# Finding a target minimum direct gap among crystals that contain caesium

Calculations with PBE in CP2K are used to identify which of 13 crystals that contain caesium reaches a minimum direct gap of 2.652 eV, within 0.100 eV, by taking the candidates one at a time.

Before the search begins, it helps to recall the formation energy of each candidate, which earlier calculations have already provided. These values are given in the following table.

```
candidate    structure  formation energy (eV/atom)
CsRbZrCl6        F-43m                       -2.04
CsYSn2O6         I-42m                       -1.73
Cs2ZrWCl6        P-3m1                       -1.38
Cs4NbBiCl12      P-3m1                       -1.65
CsReO4        I4_1/amd                       -2.00
CsYHf2O6        P4/mmm                       -3.15
Cs5LiS6           Amm2                       -0.86
Cs2LiPb3I9       P-3m1                       -1.03
Cs2Au2I3Cl3       Fmm2                       -1.00
Cs2TaNbO6         Pmm2                       -2.54
Cs2TaNbO6       P4/mmm                       -2.32
Cs2PbCl6         Fm-3m                       -1.42
CsRbTiCl6        F-43m                       -1.88
```

In earlier results for crystals that contain caesium, a higher formation energy has mostly been accompanied by a smaller minimum direct gap. We use this trend to decide which of the candidates to examine.

Taking Cs2TaNbO6 (P4/mmm) first, we obtain 1.355 eV.

That result is too low, so a crystal with a lower formation energy comes next: CsYHf2O6, whose formation energy is -3.15 eV/atom. It gives 3.349 eV.

Because the last value is too high, the next candidate should have a higher formation energy. Cs2TaNbO6 (Pmm2), at -2.54 eV/atom, is chosen and yields 2.698 eV.

This is within the tolerance around the target of 2.652 eV, so the crystal sought has been found.